Goal: an effective hole mass of 0.79 mₑ (tolerance 0.04 mₑ) among 11 crystals of space group I-4m2. Method: LAK in VASP, one candidate per run. For each candidate, the band gap from earlier calculations is as follows.

```
candidate,band gap (eV)
Mg5SeS4,3.998
Si2C3,1.973
ScNbSi2O8,3.297
Si9Sn,0.795
Ga2In3P5,1.610
Si5Sn,0.794
Ga2InB2As5,0.637
Ga3As2P,1.470
HfTiS4,0.339
NbVBi2O8,3.181
Ga3B2N5,3.567
```

To choose among the candidates, I rely on earlier results for crystals of space group I-4m2, which show that those with a larger band gap mostly have a larger effective hole mass.

I began with Ga2InB2As5, whose effective hole mass I calculated as 0.15 mₑ. Since the value falls short of the target, I took Si2C3, whose band gap is larger at 1.973 eV. The result was 0.57 mₑ. To bring the value up, I picked NbVBi2O8, with a larger band gap (3.181 eV), and got 0.79 mₑ. This crystal is the one I was looking for.